The question addressed here is which biaxial strain in the (001) plane gives AlMo4S8 (F-43m) an in-plane stress of 2.0 GPa, to within 0.2 GPa. Runs are carried out with MACE-MPA-0 in MACE 0.3.16. Only the settings -1.5, -0.75, +0.75 and +1.5 % are available for these runs.

Run one is made at +0.75 % and gives 1.1 GPa. The value so far is too low. Since more stretching needs more tensile stress, the next setting lies on the side this indicates, and +1.5 % gives 2.1 GPa. The target is reached to within tolerance, and the search ends. By interpolation between the calculated points, the value would equal 2.0 GPa at roughly +1.425 %.